## Tuning the band gap of AlAs (zinc blende) by biaxial strain in the (001) plane

We want the biaxial strain in the (001) plane at which AlAs (zinc blende) has a band gap of 1.38 eV, to within 0.01 eV. To find it we run LDA in CP2K 2026.2 at several settings. Only -2.25, -1.5, -0.75 and 0 % are available as settings for a run.

At −0.75 % the result is 1.45 eV.
That is too high, and a single run does not tell us which way to go, so we make a second run at 0 %. It gives 1.52 eV.
A straight line through the last two runs reaches the target at about −1.50 %. The nearest setting we can use is −1.5 %, and it gives 1.38 eV.
That is within the tolerance, so the search ends here.